Which share of Pt replaced by Ir gives Pt (fcc) a lattice parameter a of 3.8951 Å, allowing 0.0040 Å? The answer comes from calculations with PET-OMAD-S, run in UPET. Runs can only be done at 0, 25, 50, 75 and 100 %. Nothing in between is available.

The search begins at 75 %, with a result of 3.8487 Å.

Too low so far, and one run alone gives no direction. At 50 %, the second run yields 3.8737 Å.

From a linear estimate through the last two points, the target lies near 29 %. The closest available setting, 25 %, yields 3.8941 Å.

The target of 3.8951 Å is met within the tolerance, and the search finishes after three runs.